# Crystals that contain selenium screened for a given band gap

This search went through 15 crystals that contain selenium to find one with a band gap of 1.083 eV, within 0.050 eV, with the band gap obtained for each candidate in turn from r2SCAN calculations in GPAW 26.7.0. The geometries came from an earlier relaxation with r2SCAN+D3(BJ).

Before the search, the mean atomic mass of every candidate was already known. The values are listed here.

| candidate | mean atomic mass (u) |
|---|---|
| WSeS (P6_3mc) | 98.3 |
| GaInTeSe2 (P3m1) | 94.0 |
| GeSn3Se8 (P-3m1) | 88.4 |
| Al2TeSe (P-3m1) | 65.1 |
| RuSe2 (P6_3/mmc) | 86.3 |
| TaW3SeS7 (P3m1) | 86.3 |
| NbSeSBr2 (C2/m) | 72.7 |
| Sn2Se3S (P2_1/m) | 84.4 |
| ZrTaSe4 (P-3m1) | 98.0 |
| ZrHfTa2Se8 (P2/m) | 105.3 |
| ZrTeSe2 (Pm) | 94.2 |
| Al5Ga3Te3Se3S2 (Pm) | 64.2 |
| WSnSe2S2 (P3m1) | 87.4 |
| Al2Ga6TeSe7 (P3m1) | 72.0 |
| Al7GaTe3Se3S2 (Pm) | 58.9 |

Earlier results for crystals that contain selenium showed that those with a higher mean atomic mass mostly had a smaller band gap, and this guided the choice of candidates.

1. Al7GaTe3Se3S2 was taken first, and its band gap came out at 1.355 eV.
2. That was too high, so a crystal with a higher mean atomic mass came next: Al2TeSe, whose mean atomic mass was 65.1 u. It gave 1.274 eV.
3. From the last two results, a linear estimate pointed to a mean atomic mass of about 79.7 u. Among the remaining candidates, Sn2Se3S was closest, with 84.4 u, and its result was 1.035 eV.

That result matched 1.083 eV within the tolerance, so the search stopped after three runs.